Among 12 crystals of three elements, the question is which has an effective hole mass of 0.495 mₑ, within 0.090 mₑ. To answer it, candidates are calculated in turn with LDA in ABINIT. Before these calculations, the structures had been relaxed with another method, PBE. The table below lists the band gap of each candidate, taken from earlier calculations.

| candidate | band gap (eV) |
|---|---|
| Sc3InN4 (Cmmm) | 0.7 |
| WSO6 (R-3) | 1.9 |
| GaBP2 (R3m) | 0.4 |
| TiSiO4 (Cmmm) | 1.0 |
| SrZn2N2 (P-3m1) | 0.4 |
| PbTiO3 (cubic perovskite) | 1.6 |
| RbBiO2 (R-3m) | 0.8 |
| MgTlH3 (cubic perovskite) | 0.7 |
| NaBiO2 (R-3m) | 0.9 |
| CaZn2N2 (P-3m1) | 0.6 |
| TiSiO4 (P-42_1m) | 1.5 |
| Si5SnC6 (P31m) | 2.4 |

Within crystals of three elements, the effective hole mass has mostly been larger where the band gap is larger, according to earlier results. This rule, limited to crystals of three elements, steers the choice of candidates.

For GaBP2, the first candidate, the calculated effective hole mass is 0.256 mₑ. The result falls short, and the next choice is CaZn2N2, whose band gap of 0.6 eV is larger. It yields 0.244 mₑ. The result for CaZn2N2 moved away from the target, against the rule of thumb, so the band gap is not all that counts. The search continues. Since the result lies below the target, we turn to a crystal with a larger band gap. This is RbBiO2, at 0.8 eV, and it gives 1.848 mₑ. Since the result lies above the target, we turn to a crystal with a smaller band gap. This is Sc3InN4, at 0.7 eV, and it gives 0.421 mₑ. The search ends with this crystal, after four runs.